Biaxial strain in the (100) plane needed to reach a target volume per atom for TiTaSiGe (Pmn2_1)

Using UPET with PET-OMat-S, we look for the biaxial strain in the (100) plane at which the volume per atom of TiTaSiGe (Pmn2_1) comes to 16.135 Å³, to within 0.006 Å³. Sampling is restricted to -1.5, -1, -0.5 and 0 %, with nothing in between.

The search begins at 0 %, with a result of 16.248 Å³. It is known that stretching a crystal usually gives it more volume. With the current value too high, that points to −0.5 %, and the run there gives 16.213 Å³. A straight line through the last two runs reaches the target at about −1.61 %. The nearest available setting, −1.5 %, gives 16.133 Å³. The target of 16.135 Å³ is met within the tolerance, and the search is complete after three runs.